Among 8 crystals of two elements, one is sought with a band gap of 3.32 eV, within 0.20 eV. Since each band gap must be calculated with AM05 in ABINIT 10.8.3, the candidates are taken one by one. The calculations use structures that had previously been relaxed with LDA.

The following table gives the known mean atomic mass of every candidate.

\begin{tabular}{lrr}
\hline
candidate & structure & mean atomic mass (u) \\
\hline
SiGe & wurtzite & 50 \\
SiGe & zinc blende & 50 \\
GeO2 & P3\_121 & 35 \\
Ta2O5 & Pmm2 & 63 \\
SiGe & R-3m & 50 \\
Al2O3 & C2/m & 20 \\
SiGe & NiAs type & 50 \\
SiO2 & P4\_32\_12 & 20 \\
\hline
\end{tabular}

Among crystals of two elements, a higher mean atomic mass has mostly been found together with a smaller band gap in earlier results. The search makes use of this.

Starting with SiGe (zinc blende), the band gap is found to be 0.51 eV.

The result falls short of the target. The next candidate therefore has a lower mean atomic mass: GeO2 (35 u), which gives 3.41 eV.

After two runs, GeO2 is found to have 3.41 eV, which meets the target of 3.32 eV.